This section searches 14 crystals with the hcp structure for one with a product of resistivity and mean free path of 8.5 ×10⁻¹⁶ Ω m², to within 0.3 ×10⁻¹⁶ Ω m². Candidates are calculated one at a time with PBE in VASP.

For each candidate, the volume per atom is already known from earlier calculations. These values are listed below.

| candidate | volume per atom (Å³) |
|---|---|
| Rh | 14.092 |
| Ru | 13.755 |
| Ag | 17.890 |
| Sc | 24.648 |
| Al | 16.587 |
| Os | 14.273 |
| Zr | 23.386 |
| Ti | 17.297 |
| Bi | 31.628 |
| Lu | 29.161 |
| Sn | 27.705 |
| Y | 32.820 |
| Co | 10.827 |
| Tl | 31.507 |

Earlier results suggest a useful rule for crystals with the hcp structure: where the volume per atom is larger, the product of resistivity and mean free path is mostly larger as well. The search followed this rule in choosing candidates.

The first candidate is Tl, and its product of resistivity and mean free path comes out as 11.7 ×10⁻¹⁶ Ω m². As this is above the target, the next candidate is Zr, whose volume per atom of 23.386 Å³ is smaller. Its calculation yields 13.7 ×10⁻¹⁶ Ω m². Against the rule of thumb, Zr lies further from the target than the previous candidate. Evidently the volume per atom is not all that counts, and further candidates are considered. Since the result lies above the target, the next candidate should have a smaller volume per atom. This is Co, with 10.827 Å³, and its calculation gives 6.2 ×10⁻¹⁶ Ω m². A linear estimate from the two most recent results places the target near a volume per atom of 14.678 Å³. Among the crystals left, Os, with 14.273 Å³, is closest and yields 5.6 ×10⁻¹⁶ Ω m². With Os, the result moved in the direction opposite to the one suggested by the volume per atom. The rule of thumb is thus only approximate, and the search proceeds. Since the result lies below the target, the next candidate should have a larger volume per atom. This is Ag, with 17.890 Å³, and its calculation gives 8.6 ×10⁻¹⁶ Ω m². This crystal is therefore the one that was sought, found after five runs.